**Target band gap for Mg3ZnO4 (P4/mmm) and the pressure that gets there**

The question is at what pressure the band gap of Mg3ZnO4 (P4/mmm) reaches 3.48 eV, to within 0.03 eV. It is answered by calculations with LDA in SIESTA. For reference, the available settings are 0, 5, 10 and 20 GPa, and no others.

The first run, at 10 GPa, gives 3.19 eV. The value is below the target. With only one point the direction is unknown, so we try 5 GPa, which gives 3.04 eV.

A straight line through the last two runs reaches the target at about 19.7 GPa. The nearest setting available is 20 GPa, which gives 3.46 eV. Inside the tolerance, so no further runs are needed. Three runs in all.